### Strain along [001] under uniaxial stress as a route to a target density in AlCuAgPt (Pmmm)

To find the strain along [001] under uniaxial stress that brings the density of AlCuAgPt (Pmmm) to 10.961 g/cm³ within 0.006 g/cm³, runs with PET-OMat-S in UPET are made at several settings. Runs could be performed at 0, +1.2, +2.4 and +3.6 % and at no other settings.

The search begins at 0 %, which gives 11.076 g/cm³.

Here the value was too high, and stretching a crystal usually lowers its density. The next setting chosen on that basis was +1.2 %, giving 11.037 g/cm³.

The last two runs, joined by a straight line, point to about +3.5 %. The closest available setting, +3.6 %, gives 10.959 g/cm³.

Since this is within the tolerance of the target value, the search was complete after three runs.

The runs described above are collected in the table below, in the order in which they were carried out.

| strain (%) | density (g/cm³) |
|---|---|
| 0 | 11.076 |
| 1.2 | 11.037 |
| 3.6 | 10.959 |